This search aimed to find the share of Cd replaced by Zn that brings the mean nearest-neighbour distance of Cd2SeS (P-4m2) to 2.3955 Å, within 0.0100 Å. All runs used PBE in VASP 6.6.1. Only the settings 0, 25, 50, 75 and 100 % were available for the runs.

The first run, at 25 %, gave 2.4838 Å. Too high. With only one point the direction was unclear, so we ran a second calculation at 75 %, which gave 2.4264 Å.

The change was in the right direction and not large enough, so the next run went further, to 100 %, giving 2.4006 Å. With that, the target was met and the search was closed.